# Locating the biaxial strain in the (001) plane at which LaS (rock salt) reaches a set electron mean free path at 300 K

Using the unnamed code with r2SCAN, we vary the biaxial strain in the (001) plane for LaS (rock salt) until its electron mean free path at 300 K comes to 6.8 nm, within 0.1 nm. Calculations can be done at -2.4, -1.6, -0.8 and 0 % only, which sets the resolution of the answer.

At 0 %, the first result is 6.5 nm. Run one was made at the edge of the available settings. Its value was too low, which leaves settings on one side only. Setting -0.8 % comes next and gives 6.8 nm. The result is close enough to 6.8 nm, and no further runs are needed.